I looked for a crystal among 10 crystals that contain zinc with a maximum zone-centre phonon frequency without LO shift of 497 cm⁻¹, give or take 10 cm⁻¹. Each candidate was calculated in turn with PBE in VASP 6.6.1.

The table below gives the bulk modulus of each candidate, taken from earlier calculations.

<table>
<tr><th>candidate</th><th>bulk modulus (GPa)</th></tr>
<tr><td>ZnHgS2 (R3m)</td><td>58</td></tr>
<tr><td>ZnHgTeSe (Pmm2)</td><td>43</td></tr>
<tr><td>Zn2Cd3TeSe4 (Cm)</td><td>47</td></tr>
<tr><td>Zn4HgTeSe4 (Imm2)</td><td>50</td></tr>
<tr><td>Mg3ZnSe4 (P-43m)</td><td>48</td></tr>
<tr><td>ZnGeAs2 (I-42d)</td><td>59</td></tr>
<tr><td>MgZnF4 (Cmmm)</td><td>96</td></tr>
<tr><td>ZnHgSiTe4 (I-4)</td><td>25</td></tr>
<tr><td>MgZnCd2Te4 (I-4)</td><td>37</td></tr>
<tr><td>Zn2Be2SeS3 (P3m1)</td><td>74</td></tr>
</table>

In earlier results for crystals that contain zinc, the maximum zone-centre phonon frequency without LO shift is mostly higher when the bulk modulus is higher. This trend guides the choice.

The search starts at ZnHgS2, whose maximum zone-centre phonon frequency without LO shift is 306 cm⁻¹. Since the result is below the target, I picked MgZnF4, with a higher bulk modulus of 96 GPa. Its result is 491 cm⁻¹. This crystal is the match, and the search is finished after two runs.